## Matching of a target bulk modulus within a set of crystals of space group P1

A bulk modulus of 41.9 GPa, within 5.0 GPa, is sought among 13 crystals of space group P1. For this purpose, the candidates are calculated individually with tblite at the GFN1-xTB level.

Values of mean nearest-neighbour distance from earlier calculations are given below for all candidates.

| candidate | mean nearest-neighbour distance (Å) |
|---|---|
| HfW3Se8 | 2.54 |
| HfSi4GeN8 | 1.78 |
| Al3Ga2InAs4P2 | 2.41 |
| AlGa6InAs4P4 | 2.43 |
| Al2GaAs2P | 2.40 |
| HfSi4PbN8 | 1.79 |
| Al3Ga2InAs3P3 | 2.41 |
| Al3Ga4As7 | 2.44 |
| Sc2Al6Ga3InP12 | 2.38 |
| TaW2MoS8 | 2.42 |
| Al5InAs2P4 | 2.40 |
| B4AsPN2 | 1.64 |
| AlGa4InAs3P3 | 2.43 |

Earlier results for crystals of space group P1 show that those with a larger mean nearest-neighbour distance mostly have a lower bulk modulus. This was used to guide the choice of candidates.

The first candidate is B4AsPN2, for which a bulk modulus of 183.7 GPa is obtained. Since the value is too high, the search moves to a larger mean nearest-neighbour distance. For HfW3Se8, with 2.54 Å, 42.0 GPa is obtained. As this value lies within the tolerance of the target, the search among the crystals was concluded with this candidate.